Here the search runs over 11 crystals that contain tantalum. The aim is a formation energy of −2.042 eV/atom, within 0.080 eV/atom, and each candidate is calculated separately with vdW-DF-cx in SIESTA 5.4.2.

The following table lists the known mean atomic mass of every candidate.

| candidate | mean atomic mass (u) |
|---|---|
| TaNbC2 (R-3m) | 74.5 |
| TaPb2BiO6 (R-3) | 90.0 |
| TaSiC2 (P-4m2) | 58.3 |
| LiTaCu2Te4 (P-42m) | 103.2 |
| Ta3Au (Pm-3n) | 185.0 |
| Ta2Co9W (R3m) | 89.7 |
| TaSn2BiO6 (R-3) | 72.3 |
| TaVS5 (Amm2) | 56.0 |
| TaIrWMo (F-43m) | 163.2 |
| TaWGe (P3m1) | 145.8 |
| Sr2TaFeO6 (P4/mmm) | 50.8 |

The choice is guided by what earlier results show for crystals that contain tantalum: a higher mean atomic mass usually comes with a higher formation energy. The first candidate is Sr2TaFeO6, whose formation energy comes out as −2.987 eV/atom. Too low. Following the rule of thumb, we choose TaPb2BiO6, whose mean atomic mass of 90.0 u is higher, and find −1.998 eV/atom. This crystal is therefore the one we were looking for.